### Target in-plane stress of CaCl2 (Pnnm): determination of the required biaxial strain in the (100) plane

At which biaxial strain in the (100) plane does the in-plane stress of CaCl2 (Pnnm) come to 0.259 GPa, within 0.060 GPa? This is answered by PBEsol calculations carried out in SIESTA. Calculations can be carried out only at -2, -1, +1 and +2 %.

The first run, at +2 %, gives 0.564 GPa.

It is known that more stretching needs more tensile stress. With the current value too high, +1 % was therefore chosen next, and 0.297 GPa was obtained. This result lies within the tolerance of the target value, so no further runs were made.